This search asks which of 12 crystals that contain molybdenum reaches a c-axis Drude plasma energy of 5.80 eV, within 0.20 eV. We use PBEsol in Quantum ESPRESSO 7.5 and calculate one candidate at a time. Earlier calculations already give the Fermi velocity of each candidate, as listed in the following table.

```
candidate         mean Fermi velocity (×10⁵ m/s)
NbMoN (P3m1)                               5.498
TiNbMo (I4mm)                              3.258
TiTaMo (I4mm)                              3.207
MoB2 (P6/mmm)                              6.590
TiAl2Mo (I4/mmm)                           4.614
RuMoSiC (P3m1)                             2.261
TaMoN (P3m1)                               5.602
TaNbMo (I4mm)                              5.291
NbMo3 (P4/mmm)                             7.323
TaMoN2 (P-6m2)                             4.911
MoSb (WC type)                             5.268
TiMoSi (P3m1)                              3.143
```

For crystals that contain molybdenum, earlier results show that the Fermi velocity and the c-axis Drude plasma energy mostly rise together, so that a higher Fermi velocity goes with a higher c-axis Drude plasma energy. We used this trend to pick the next candidate. We begin the search with TiNbMo and obtain a c-axis Drude plasma energy of 4.30 eV. That lies below the target, so we move to TiAl2Mo, which has a higher Fermi velocity of 4.614 ×10⁵ m/s. The calculation gives 5.99 eV. This crystal fulfils the target of 5.80 eV. It is the one we were looking for, found after two runs.